We search 10 crystals that contain gallium for a band gap of 6.912 eV, within 0.060 eV, calculating one candidate at a time with M06-HF in VASP 6.6.1. Before these calculations, the crystal structures had been relaxed with HSE06. Each candidate's mean atomic mass is already available, as listed here.

```
candidate           mean atomic mass (u)
Ga2Se3 (Cc)                        75.27
AlGaAsP (Pmm2)                     50.65
Ga2Te3 (Cc)                       104.45
ScAlGa4In2As8 (Pm)                 73.74
Sc2AlGa4InAs8 (Pm)                 69.37
Sc3AlGa4As8 (Pm)                   65.01
AlGa4In3As8 (Pm)                   78.11
GaBAsP (Pmm2)                      46.61
GaInAsP (Pmm2)                     72.61
Ga2Te2Se (Cc)                      94.72
```

For crystals that contain gallium, previous calculations show a trend: the mean atomic mass and the band gap mostly rise together. A higher mean atomic mass therefore suggests a larger band gap.

The first candidate is GaBAsP, with a band gap of 5.044 eV. This is too low, so a crystal with a higher mean atomic mass is next: Ga2Te2Se, with 94.72 u. It gives 6.874 eV. This result lies within the tolerance, which identifies the crystal being searched for.